Candidates are drawn from 10 crystals of space group P6_3/mmc, and for each in turn the maximum atomic spin moment is calculated with PBEsol in SIESTA 5.4.2. The aim is a value of 1.7 μB, within 0.1 μB. Before these calculations, the structures were relaxed with PBE. The table below lists the density of states near the Fermi level for each candidate, taken from earlier calculations.

| candidate | DOS within 0.2 eV of the Fermi level (states/eV per atom) |
|---|---|
| CsCuCl3 | 0.88 |
| Mn3Sn | 0.93 |
| InCoNi | 1.32 |
| VHI | 1.24 |
| MnSi | 0.78 |
| Mn3Ga | 1.63 |
| MnCoGe | 0.77 |
| CrHI | 0.25 |
| TiHI | 0.96 |
| Co2Pd | 1.24 |

Within crystals of space group P6_3/mmc, earlier work shows that a smaller maximum atomic spin moment is mostly found together with a higher density of states near the Fermi level, and candidates are chosen accordingly. The search begins with InCoNi, which gives 0.8 μB. The result falls short of the target. The next candidate is therefore TiHI, whose density of states near the Fermi level is lower at 0.96 states/eV per atom, and it yields 1.8 μB. That result is within the tolerance, and this crystal is therefore the one sought.